## Effective hole mass among crystals of space group P3m1 that contain nitrogen

We looked for a crystal among 8 crystals of space group P3m1 that contain nitrogen whose effective hole mass is 0.8 mₑ, with a tolerance of 0.1 mₑ. Each candidate was calculated in turn with TPSS in VASP 6.6.1.

For each candidate, the band gap is known from previous calculations:

| candidate | band gap (eV) |
|---|---|
| YScGaN3 | 0.82 |
| GaBPN | 0.49 |
| AlGa2N3 | 2.17 |
| Ga5InN6 | 0.64 |
| Al5InN6 | 1.28 |
| Ga3InN4 | 0.52 |
| InBN2 | 0.63 |
| InAlN2 | 0.79 |

Our choice was guided by earlier results for crystals of space group P3m1 that contain nitrogen, where those with a larger band gap mostly also have a larger effective hole mass. The first candidate is InAlN2, and its effective hole mass comes out as 0.4 mₑ. This is lower than we want, so we went to Al5InN6, whose band gap of 1.28 eV is larger. We get 0.8 mₑ. Since this is within the tolerance of the target, we can stop here.